Here is how I found the biaxial strain in the (0001) plane at which BN (P6_3/mmc) has a strain normal to the plane of -0.528 %, to within 0.040 %. All runs were done with LDA in GPAW 26.7.0. I should add that I can only run the calculations at -2.4, -1.2, +1.2 and +2.4 % and at nothing in between.

My starting point was -2.4 %, and the result there was 0.265 %. Since the value was too high and a crystal that is stretched in a plane usually gets thinner across it, the sensible next step was +1.2 %. It gave -0.251 %. A straight line through the last two runs reaches the target at about +3.1 %, and the nearest setting available is +2.4 %, which gave -0.533 %. Since this lies within the tolerance, the search was complete after three runs.